**Finding the biaxial strain in the (100) plane that gives NbAs (I4_1md) the desired density**

The aim here is to find the biaxial strain in the (100) plane at which the density of NbAs (I4_1md) reaches 8.24 g/cm³ within 0.03 g/cm³, using PBEsol calculations in Quantum ESPRESSO. Runs are available at -3, -1.5, 0, +1.5 and +3 % and at no other settings, which means the setting in question can only be one of these.

The first run, at 0 %, gives 8.10 g/cm³. It is known that stretching a crystal usually lowers its density. With the current value too low, this pointed the search toward -3 %, and the run there gave 8.36 g/cm³. Drawing a straight line through the two most recent points puts the target at roughly -1.6 %, and the run at -1.5 %, the nearest available setting, yields 8.23 g/cm³. After three runs, the setting -1.5 % gives 8.23 g/cm³ and thus meets the target of 8.24 g/cm³.

The table below lists every run described above, in the order in which it was carried out.

| strain (%) | density (g/cm³) |
|---|---|
| 0 | 8.10 |
| -3 | 8.36 |
| -1.5 | 8.23 |